We looked for a substitution energy of 0.5 eV, within 0.1 eV, among 11 manganese-doped crystals that contain nickel. One candidate at a time was calculated with r2SCAN in the unnamed code. The following table reports, for each candidate, the change in volume per atom obtained in earlier calculations.

| candidate | crystal structure | defect | change in volume (%) |
|---|---|---|---|
| HfNi2Si2 | I4/mmm | Mn-doped, cell of 25 atoms | 0.2 |
| NiO | R-3m | Mn-doped, cell of 28 atoms | 1.2 |
| NiCu2 | fluorite | Mn-doped, cell of 24 atoms | 2.1 |
| NiSi2 | fluorite | Mn-doped, cell of 24 atoms | -0.1 |
| AlNi | R-3m | Mn-doped, cell of 32 atoms | 1.1 |
| FeNi3 | Cu3Au type | Mn-doped, cell of 32 atoms | 1.1 |
| Al4Ni3Rh | P4/mmm | Mn-doped, cell of 32 atoms | 0.0 |
| Ta2Ni | I4/mcm | Mn-doped, cell of 24 atoms | 0.1 |
| KNi2Se2 | I4/mmm | Mn-doped, cell of 25 atoms | 3.2 |
| Ni3Pt | Cu3Au type | Mn-doped, cell of 32 atoms | 0.8 |
| ThNi | Pnma | Mn-doped, cell of 32 atoms | -0.3 |

For manganese-doped crystals that contain nickel, earlier results indicate that the substitution energy is mostly lower where the change in volume per atom is larger. The choice of candidates follows this trend.

The first calculation, for Mn-doped KNi2Se2, gave -1.7 eV. The value was too low. The next candidate, Mn-doped AlNi, has a smaller change in volume per atom of 1.1 %, and it gave 0.5 eV. It is therefore the crystal that was looked for. The search required two runs.